## The maximum zone-centre vibration frequency of ZrO2 (P4_2/nmc) as a function of share of Zr replaced by Hf

We want to find the share of Zr replaced by Hf at which the maximum zone-centre vibration frequency of ZrO2 (P4_2/nmc) comes to 689.0 cm⁻¹, to within 1.0 cm⁻¹, and use PBE calculations in VASP 6.6.1 for this purpose. We cannot choose the setting freely, because runs are possible only at 0, 25, 50, 75 and 100 %.

Our first run is at 0 %. It gives 680.6 cm⁻¹.

Since the first run, made at the end of the range, gave a value that was too low, every setting that could raise it lies on the same side. We take 25 % next and find 688.5 cm⁻¹. This is within the tolerance of the target, so the search ends here.